Which of 13 crystals that contain potassium has an entropy at 298 K of 45.41 J/(K·mol of atoms), within 0.40 J/(K·mol of atoms)? To answer this, we calculated the entropy at 298 K of the candidates one at a time, with PET-OMAD-S in UPET 0.3.1.

The table below lists the mean nearest-neighbour distance of the candidates, taken from calculations carried out earlier.

```
candidate             mean nearest-neighbour distance (Å)
K3As (P6_3/mmc)                                     3.338
K2Te (antifluorite)                                 3.504
K2PdBr4 (P4/mmm)                                    2.703
K2PtCl4 (P4/mmm)                                    2.557
RbKCl2 (P4/mmm)                                     3.205
K4ZnAs2 (R-3m)                                      2.894
K8SeS3 (Pm-3m)                                      3.196
KZnP (P6_3/mmc)                                     2.699
KCl (rock salt)                                     3.121
KZnAs (P6_3/mmc)                                    2.786
RbKTe (half-Heusler)                                3.584
K4HgP2 (R-3m)                                       2.888
KBiS2 (R-3m)                                        2.916
```

Among crystals that contain potassium, a larger mean nearest-neighbour distance has generally gone together with a higher entropy at 298 K in earlier results, so the search was steered accordingly.

1. The first candidate was KBiS2, whose entropy at 298 K came out as 38.25 J/(K·mol of atoms).
2. That was lower than wanted, so the search continued with K3As, which has a larger mean nearest-neighbour distance at 3.338 Å. Its result was 49.09 J/(K·mol of atoms).
3. From a linear estimate based on the last two results we expected the target near a mean nearest-neighbour distance of 3.195 Å, so we took K8SeS3, the closest remaining candidate at 3.196 Å, and obtained 40.91 J/(K·mol of atoms).
4. The last two results, joined by a straight line, suggest a mean nearest-neighbour distance of about 3.274 Å. The nearest remaining candidate is RbKCl2 (3.205 Å), for which we found 45.53 J/(K·mol of atoms).

That matches the target of 45.41 J/(K·mol of atoms), and the search was complete.